**Screening crystals of space group P3m1 for a chosen minimum direct gap**

The question here is which of 13 crystals of space group P3m1 has a minimum direct gap of 1.1 eV, within 0.1 eV. We calculate the minimum direct gap one candidate at a time with PBE+D3(BJ) in CP2K. The table below lists the volume per atom for each candidate, taken from earlier calculations.

\begin{tabular}{lr}
\hline
candidate & volume per atom (Å³) \\
\hline
AlInAsP & 24.291 \\
LiBO2 & 7.430 \\
Al2GaP3 & 20.311 \\
ZnCdSe2 & 25.772 \\
HgPbSe2 & 34.382 \\
LaInTe3 & 37.513 \\
Zn3SeS2 & 20.633 \\
Zn2TeSe & 25.685 \\
Al2AsP & 21.523 \\
Sn2Se3S & 24.945 \\
Ga4TeSeS2 & 24.384 \\
SiGe3 & 22.298 \\
Sn3SeS5 & 23.017 \\
\hline
\end{tabular}

Among crystals of space group P3m1, earlier results show that a larger volume per atom mostly comes with a smaller minimum direct gap. This guides which candidate we try next.

First up is Al2AsP, with a minimum direct gap of 2.0 eV. Too high. ZnCdSe2, whose volume per atom is 25.772 Å³, is larger in volume per atom and gives 0.7 eV. A straight line through the last two results puts the target at a volume per atom of about 24.465 Å³. Of the crystals left, Ga4TeSeS2 comes closest with 24.384 Å³, and it gives 0.3 eV. That went the wrong way: Ga4TeSeS2 took us away from the target. The volume per atom is only a rough guide. With the value below the target, Sn3SeS5 is tried next for its smaller volume per atom of 23.017 Å³. The result is 1.1 eV. That matches the target of 1.1 eV, and we can stop after four runs.